Candidates with a given formation energy from crystals that contain vanadium

Among 8 crystals that contain vanadium, one with a formation energy within 0.090 eV/atom of -0.370 eV/atom is sought. Calculations with optB88-vdW in SIESTA are run for one candidate at a time. From earlier calculations, the candidates have the following values of the mean nearest-neighbour distance.

```json
[
  {"candidate": "TiNbV2O8", "structure": "Immm", "mean nearest-neighbour distance (Å)": 1.96},
  {"candidate": "ScV2BrN2", "structure": "P-6m2", "mean nearest-neighbour distance (Å)": 2.12},
  {"candidate": "VCu3Se4", "structure": "P-43m", "mean nearest-neighbour distance (Å)": 2.41},
  {"candidate": "VRe", "structure": "CsCl type", "mean nearest-neighbour distance (Å)": 2.63},
  {"candidate": "TaV2", "structure": "cubic Laves", "mean nearest-neighbour distance (Å)": 2.67},
  {"candidate": "VMoO5", "structure": "I4mm", "mean nearest-neighbour distance (Å)": 1.82},
  {"candidate": "VW", "structure": "CsCl type", "mean nearest-neighbour distance (Å)": 2.67},
  {"candidate": "VRu3", "structure": "P6_3/mmc", "mean nearest-neighbour distance (Å)": 2.64}
]
```

For crystals that contain vanadium, earlier results suggest that the formation energy is mostly higher where the mean nearest-neighbour distance is larger. Candidates are chosen with this in mind.

The first candidate is TaV2, and its formation energy comes out as -0.099 eV/atom.

With the result too high, VRe follows, having a smaller mean nearest-neighbour distance of 2.63 Å. It gives -0.383 eV/atom.

With this result, the search has found its crystal.